For CdSiTe2Se (R3m), which biaxial strain in the (0001) plane brings the volume per atom to 26.79 Å³, within 0.06 Å³? We calculate it with rVV10, using the unnamed code. Only -3.6, -2.4, -1.2 and 0 % are possible settings for a run here.

Starting from -2.4 %, we obtain 26.42 Å³. The value so far is too low. Since stretching a crystal usually gives it more volume, the next setting to try is 0 %, and it gives 27.18 Å³. A linear estimate through the last two runs points to about -1.2 %. We run the nearest setting, -1.2 %, and obtain 26.80 Å³. This is close enough to 26.79 Å³, within the tolerance. The search ends after three runs.

The table below lists every run described above, in the order they were made.

| strain (%) | volume per atom (Å³) |
|---|---|
| -2.4 | 26.42 |
| 0 | 27.18 |
| -1.2 | 26.80 |